Search log for BaB2S4 (Cc): which biaxial strain in the (100) plane gives a mean nearest-neighbour distance of 2.0379 Å, with a tolerance of 0.0006 Å? Each point is a PBEsol+D3 calculation in SIESTA. Runs can be done at -1.2, 0, +1.2 and +2.4 % only.

Run 1, at +1.2 %, comes out at 2.0465 Å. With the value too high and the fact that stretching a crystal usually moves its atoms apart, 0 % is the next setting to run. It yields 2.0425 Å. From the last two runs, a linear estimate gives roughly -1.4 %. The closest setting that can be run is -1.2 %, and it yields 2.0381 Å. This meets the tolerance. Search finished.